At which pressure does the volume per atom of AlCo (CsCl type) come to 10.700 Å³, within 0.050 Å³? Calculations with SevenNet-0 in SevenNet give the answer. Results can be looked up for the settings 0, 5, 10, 15 and 20 GPa, but not for any intermediate setting.

At 0 GPa, the first run gives 11.636 Å³. The value so far is too high. Since pressure lowers the volume per atom, the next run moves to 5 GPa, which gives 11.350 Å³. Drawing a straight line through the last two results, we expect the target at about 16.4 GPa. The run at 15 GPa, the nearest setting we can use, gives 10.888 Å³. A straight line through the last two runs reaches the target at about 19.1 GPa. The nearest setting available is 20 GPa, which gives 10.696 Å³. This meets the target within the tolerance. In total the search took four runs.